This section reports on a search for the biaxial strain in the (001) plane at which MgCu2 (cubic Laves) attains a density of 5.86 g/cm³, with a tolerance of 0.01 g/cm³. All runs use r2SCAN in the unnamed code. The available settings are limited to -2, -1, 0, +1 and +2 %, and calculations at intermediate values are not possible.

The initial run was made at 0 % and produced 5.97 g/cm³.

It is established that stretching a crystal usually lowers its density. Given that the value so far is too high, the next setting to examine is +2 %, and its result is 5.86 g/cm³.

This lies within the tolerance of the target, and the search is concluded after two runs.